We want to find the share of Ga replaced by Al at which GaBN2 (R3m) has a mean nearest-neighbour distance of 1.6508 Å, to within 0.0002 Å. The calculations use PET-OMat-S in UPET 0.3.1. In this set of calculations, runs are possible at 0, 33.3, 66.7 and 100 % and nowhere in between.

A first run at 100 % comes out at 1.6501 Å. We started at the edge of the range and landed too low. From here the search can only go one way, so we try 33.3 %. This gives 1.6544 Å. With the target enclosed by 33.3 % and 100 %, we pick 66.7 % from between them and get 1.6507 Å. This lands close enough to 1.6508 Å, and we stop. Between the runs, interpolation suggests 1.6508 Å is reached precisely at about 65.8 %.